Calculations with revPBE in FLEUR are run on one candidate at a time to find which of 17 crystals that contain yttrium has a band gap of 4.823 eV, within 0.200 eV. Each structure had first been relaxed with PBEsol. The mean atomic mass of each candidate is already known and is listed below.

```
candidate	structure	mean atomic mass (u)
YScO3	R3c	36.37
Y6ScAlN8	C2/m	44.84
Y3Al2InN6	P3m1	43.30
YNbO4	P-4m2	40.97
YSb	rock salt	105.33
YCo3Ni2	Cmmm	63.85
YSc3N	Pm-3m	47.56
YScN2	R3m	40.47
YB2	P6/mmm	36.84
BaYMg4	P-6m2	53.91
YRh	CsCl type	95.91
Y3AlO6	R3	38.97
Y3Sc2GaN6	P3m1	42.53
CaYScTe2Se2	P2/m	83.87
Y3Sc2InN6	P3m1	46.29
Y2AlGaO6	R-3	37.05
BaYSiH	P-6m2	63.83
```

For crystals that contain yttrium, earlier data link a higher mean atomic mass to a smaller band gap in most cases, and this steers the selection. The search starts with Y6ScAlN8, which gives 0.237 eV. The result falls short, so a lower mean atomic mass is tried: YB2, at 36.84 u, gives 0.000 eV. Contrary to the rule of thumb, the result for YB2 moves away from the target, so the mean atomic mass is only a rough guide. The search continues. As the value is below the target, YScO3 is chosen next for its lower mean atomic mass of 36.37 u. It yields 4.694 eV. That matches the target of 4.823 eV within the tolerance, so this is the crystal looked for, found after three runs.